### Control of the band gap of BaSnO3 (cubic perovskite) by biaxial strain in the (001) plane

We searched for the biaxial strain in the (001) plane at which the band gap of BaSnO3 (cubic perovskite) equals 0.44 eV to within 0.02 eV. All runs used PBE as implemented in FLEUR MaX-R8.1. The accessible settings are restricted to -0.5, 0, +0.5 and +1 %.

At 0 %, the first calculation gave 0.39 eV. The value was too low, but one run cannot show the direction. We therefore ran a second calculation at −0.5 % and obtained 0.47 eV. The search ends without a suitable setting. The neighbouring settings −0.5 % and 0 % bracket the target of 0.44 eV. Both results lie outside the tolerance. The nearer result is 0.47 eV, obtained at −0.5 %. Linear interpolation places the target at about −0.31 %.